We sought, among 14 films that contain gallium, a crystal with a surface energy of 1.02 J/m² to within 0.03 J/m². Candidates were calculated one after another with SevenNet-l3i5 using SevenNet 0.13.0. As a starting point, the table below lists the mean nearest-neighbour distance of each candidate as obtained in earlier calculations.

```
candidate          crystal structure    film  mean nearest-neighbour distance (Å)
MnGaGe(100)                   P4/nmm   5.9 Å                               2.5354
Ga2InSb2As(11-20)               P3m1   6.6 Å                               2.5999
GaN(11-20)                  wurtzite   4.8 Å                               1.8910
Ga2In3As5(100)                  Imm2   6.3 Å                               2.5488
Al4GaAs5(11-20)                  R3m   4.1 Å                               2.4358
LiGaO2(001)                 P4_12_12   9.6 Å                               1.8535
Ga2In3AsP4(11-20)                R3m   8.2 Å                               2.4492
AlGa2InP4(010)                    Cm   5.9 Å                               2.3746
ScGaIn2O6(11-20)               P-6m2   6.9 Å                               2.0008
Na2GaCoO4(010)                  C2/m   5.9 Å                               1.9888
YGaPt(10-10)                   P-62m  12.6 Å                               2.7624
AlGa2As3(11-20)                 P3m1   4.1 Å                               2.4214
Ga2CO(11-20)                    P3m1   8.3 Å                               1.9384
Ga5InAs6(10-10)                 P31m  12.1 Å                               2.4735
```

Among films that contain gallium, a larger mean nearest-neighbour distance has mostly been found together with a lower surface energy in earlier results, and the selection of candidates was guided accordingly.

1. The first candidate, AlGa2InP4(010), gives a surface energy of 0.68 J/m².
2. With the value below the target, the search moved to ScGaIn2O6(11-20), a crystal with a smaller mean nearest-neighbour distance (2.0008 Å), which gives 1.03 J/m².

With the tolerance met, this crystal is identified as the one sought.